The question is this. At what biaxial strain in the (110) plane does the minimum direct gap of MgC2 (rutile) reach 4.043 eV, within 0.009 eV? We answer it with HSE06 calculations in VASP 6.6.1. Before these calculations, each crystal structure had been relaxed with r2SCAN. Only a fixed set of settings is allowed: -0.8, 0, +0.8 and +1.6 %.

To begin, we take 0 %. This yields 4.024 eV. The value is below the target. To find out which way to move, we add a run at -0.8 %. This gives 3.964 eV.

That took us further from the target. A run on the other side, at +0.8 %, gives 4.071 eV. Here no setting is good enough. The target, 4.043 eV, lies between the results for 0 % and +0.8 %, which are neighbours. Both are outside the tolerance. Of the two, 0 % comes closest with 4.024 eV. Interpolating linearly, the target would be reached at about +0.32 %.